## Search for the biaxial strain in its plane that sets the minimum direct gap of GeSnSeS (single layer)

This section searches for the biaxial strain in its plane that gives GeSnSeS (single layer) a minimum direct gap of 1.205 eV, with a tolerance of 0.007 eV. All runs use LDA, as implemented in GPAW. Calculations are available only at 0, +1, +2 and +4 %.

At 0 %, the first run yields 1.186 eV. The value from the first run, at the end of the range, is too low. The search therefore continues on the one remaining side with +2 %, which yields 1.258 eV.

The runs at 0 % and +2 % lie on either side of the target. At +1 %, between them, the value is 1.219 eV. The search ends without a match. Settings 0 % and +1 % are neighbours and bracket 1.205 eV, yet both results fall outside the tolerance. The nearest result is 1.219 eV, from +1 %, and a straight line between the two gives the target at roughly +0.6 %.

Each run described above appears in the table below, in the order in which it was made.

| strain (%) | minimum direct gap (eV) |
|---|---|
| 0 | 1.186 |
| 2 | 1.258 |
| 1 | 1.219 |